We search 8 crystals of space group P6_3/mcm for a lattice parameter a of 9.480 Å, allowing a tolerance of 0.070 Å. Each candidate is treated individually with CP2K at the PBE+D3(BJ) level.

The table below lists the previously known mean atomic mass of each candidate.

\begin{tabular}{lr}
\hline
candidate & mean atomic mass (u) \\
\hline
La5Sn3 & 131.33 \\
La5Pb3 & 164.52 \\
Ba3Ge & 121.16 \\
La5Sb3 & 132.48 \\
Ba3Si & 110.02 \\
La5Ge3 & 114.05 \\
Ba3C & 106.00 \\
Ba3B & 105.70 \\
\hline
\end{tabular}

Earlier results for crystals of space group P6_3/mcm show that those with a higher mean atomic mass mostly also have a larger lattice parameter a. This tendency guides the choice of candidates. The search starts with Ba3Si, which gives 8.197 Å. The result being too low, the search proceeds to La5Sb3, whose mean atomic mass of 132.48 u is higher. It returns 9.498 Å. This crystal is therefore the one sought, and the search ends after two runs.